## On the strain along [0001] under uniaxial stress required for a prescribed mean nearest-neighbour distance of Zr2InC (P6_3/mmc)

We determine the strain along [0001] under uniaxial stress at which the mean nearest-neighbour distance of Zr2InC (P6_3/mmc) reaches 2.515 Å to within 0.001 Å, using PET-OMat-S calculations performed with UPET 0.3.1. Calculations could be carried out only at -3, -2, -1 and 0 %.

The first run, at −1 %, gives 2.521 Å. The current value is too high. As stretching a crystal usually moves its atoms apart, the appropriate next setting is −3 %, for which the calculation returned 2.509 Å.

A linear estimate based on the last two runs places the target near −2.0 %. The closest available setting is −2 %, which yields 2.515 Å. The result agrees with the target of 2.515 Å within the tolerance, which concludes the search.